Calculations with MACE-MPA-0 in MACE are used to identify which of 11 films that contain strontium reaches a surface energy of 0.912 J/m², within 0.020 J/m², by taking the candidates one at a time. Earlier calculations give the mean nearest-neighbour distance of each candidate, and these values are listed in the table below.

| candidate | crystal structure | film | mean nearest-neighbour distance (Å) |
|---|---|---|---|
| SrPd2As2(100) | I4/mmm | 4.4 Å | 2.60 |
| SrZrGa2Ag2(100) | Imm2 | 4.3 Å | 2.80 |
| SrZn2Sb2(11-20) | P-3m1 | 4.5 Å | 2.81 |
| SrAlSi(11-20) | P-6m2 | 4.2 Å | 2.71 |
| Sr3MnN3(0001) | P6_3/m | 5.2 Å | 2.09 |
| Sr2ZrTiO6(100) | I4/m | 11.4 Å | 2.07 |
| Sr2NbRuO6(100) | I4/m | 8.4 Å | 2.07 |
| SrPdAs(11-20) | P6_3/mmc | 8.5 Å | 2.68 |
| SrCa2BiP(110) | P4/mmm | 6.1 Å | 2.89 |
| SrCaTe2(110) | P4/mmm | 19.4 Å | 3.24 |
| SrSnS3(010) | Pnma | 5.8 Å | 2.55 |

Among films that contain strontium, a larger mean nearest-neighbour distance has mostly gone together with a lower surface energy in earlier results, and the search uses this to decide which candidate to try. Our first calculation is for SrPdAs(11-20), and it returns a surface energy of 0.863 J/m². The result falls short of the target. We therefore choose SrPd2As2(100), with its smaller mean nearest-neighbour distance of 2.60 Å, and the calculation gives 0.665 J/m². SrPd2As2(100) brings the value further from the target, contrary to the guide. The mean nearest-neighbour distance is therefore not all that counts, and the search continues. Since the value lies below the target, we turn to a crystal with a smaller mean nearest-neighbour distance, namely Sr3MnN3(0001) with 2.09 Å, and obtain 0.516 J/m². The calculation for Sr3MnN3(0001) goes against the rule of thumb, since the result moved away from the target. Other factors besides the mean nearest-neighbour distance matter, but we continue the search. Because the last value is too low, the next candidate should have a smaller mean nearest-neighbour distance. Sr2ZrTiO6(100), at 2.07 Å, is chosen and yields 0.898 J/m². With that, the search is over, since this crystal matches the target within the tolerance after four runs.